For Si4SnC5 (R3m), the biaxial strain in the (0001) plane is sought that yields a band gap of 1.263 eV, with a tolerance of 0.020 eV. Answers are obtained from PBE+D3 calculations carried out with CP2K. The geometries used here were obtained from an earlier relaxation with PBE. The set of settings at which runs were possible comprises -1, -0.5, 0, +0.5 and +1 % and no others.

The search starts at 0 % and returns 1.110 eV.

This value is too low, and since a single run does not indicate the direction of change, a second run is made at +1 %. It gives 1.254 eV.

This falls within the tolerance, and the search is accordingly concluded.